Using GPAW with HSE06@PBE, we calculate the band gap of one candidate at a time until one of the 13 crystals that contain magnesium comes within 0.20 eV of 1.92 eV. Before these calculations, the structures had been relaxed with PBE, which is not the method used for the values here.

To guide the search we use the mean atomic mass, already known for each candidate and listed below.

| candidate | structure | mean atomic mass (u) |
|---|---|---|
| Mg2Pb4SeS5 | P3m1 | 93.1 |
| MgZnO2 | P-4m2 | 30.4 |
| MgZrO3 | R3c | 32.7 |
| MgPbSeS | R3m | 85.6 |
| BaMg2As2 | P-3m1 | 67.2 |
| MgS | zinc blende | 28.2 |
| Y2Mg3As4 | P-43m | 61.2 |
| MgZn3O4 | Pm | 35.6 |
| Mg2SeS | R3m | 39.9 |
| MgZnS2 | P-4m2 | 38.5 |
| MgSiO3 | Ibam | 20.1 |
| SrMgH4 | Cmc2_1 | 19.3 |
| MgIn4CdO8 | F-43m | 51.7 |

We can use what is known about crystals that contain magnesium. In earlier results, those with a higher mean atomic mass mostly had a smaller band gap, and we choose the next candidate accordingly.

We begin with MgZnO2, which gives 3.60 eV.

To bring the result down, we pick a crystal with a higher mean atomic mass, namely MgIn4CdO8 at 51.7 u. The calculation gives 2.72 eV.

A linear estimate from the last two results points to a mean atomic mass near 71.1 u. The closest remaining candidate is BaMg2As2 (67.2 u), which gives 1.70 eV.

Drawing a straight line through the two latest results, we expect the target at a mean atomic mass of about 63.9 u. We take Y2Mg3As4, at 61.2 u, and obtain 1.98 eV.

This result agrees with 1.92 eV within the tolerance, and the search ends with this crystal after four runs.